The task is to find, among 10 crystals that contain platinum, one whose Debye temperature is 334 K, within 6 K. I calculate candidates one by one with SevenNet-0 in SevenNet. For each candidate, the mean atomic mass is already known. The table gives it.

| candidate | structure | mean atomic mass (u) |
|---|---|---|
| Ni2Pt12Ru | I4/m | 170.63 |
| Cu5Pt3 | P2/m | 112.87 |
| Al2NiPt | I4/mmm | 76.93 |
| Cu2PtRh | C2/m | 106.27 |
| HfPtBi | I4mm | 194.18 |
| MnNiPtRu | Pmmm | 102.45 |
| MnCo9PtRu | P3m1 | 73.46 |
| Ti2Pt2SiGe | Pmn2_1 | 97.77 |
| Hf3Pt2Si3 | Cmcm | 126.24 |
| Co6PdPtSi8 | R3 | 54.99 |

The choice follows a trend from earlier results for crystals that contain platinum: a higher mean atomic mass mostly comes with a lower Debye temperature.

First comes Cu5Pt3. Its Debye temperature is 288 K.

The result falls short, so a crystal with a lower mean atomic mass comes next. For Ti2Pt2SiGe (97.77 u) I get 190 K.

The result for Ti2Pt2SiGe moves away from the target, against the rule of thumb, so the mean atomic mass is not all that counts. Since the result lies below the target, I pick MnCo9PtRu, whose mean atomic mass is lower at 73.46 u. It gives 333 K.

This meets the target 334 K within the tolerance, and the search ends with this crystal.